The task was to find the strain along [001] under uniaxial stress that brought the uniaxial stress of TiAl (P4/mmm) to -0.9 GPa, within 0.2 GPa. Calculations were done with HSE06 in the unnamed plane-wave code. The available runs covered -1, -0.5, +0.5 and +1 % and no other settings.

Starting at +1 %, we obtained 1.9 GPa. Because more stretching needs more tensile stress, and the value so far was too high, we moved to +0.5 %. It gave 0.9 GPa. Following a straight line through the previous two runs to about -0.40 %, we ran at the nearest setting, -0.5 %, and obtained -0.9 GPa. That result lay close enough to the target of -0.9 GPa, so no further runs were made.